A screen of crystals with the zinc-blende structure for a chosen Fermi velocity

The question was which of 11 crystals with the zinc-blende structure had a Fermi velocity of 2.652 ×10⁵ m/s, within 0.200 ×10⁵ m/s. We calculated the Fermi velocity one candidate at a time, with PBEsol in FLEUR MaX-R8.1. A prior relaxation with PBE supplied the crystal structures.

The mean atomic mass did not need calculating. It was known for all candidates, as follows.

```
candidate	mean atomic mass (u)
NiSi	43.4
BiSb	165.4
TiS	40.0
PtGe	133.9
HfN	96.2
MnSi	41.5
YTe	108.3
CuF	41.3
GePb	139.9
NbN	53.5
VN	32.5
```

Earlier results for crystals with the zinc-blende structure showed a pattern. Those with a higher mean atomic mass mostly had a higher Fermi velocity. This guided the choice.

We started with NbN. It gave 3.747 ×10⁵ m/s. Above the target. A crystal with a lower mean atomic mass was needed. We took VN (32.5 u), which gave 2.358 ×10⁵ m/s. We drew a straight line through the last two results. It reached the target at a mean atomic mass of about 36.9 u. The closest remaining candidate was TiS (40.0 u). It gave 2.541 ×10⁵ m/s. The crystal matched the target. We stopped here.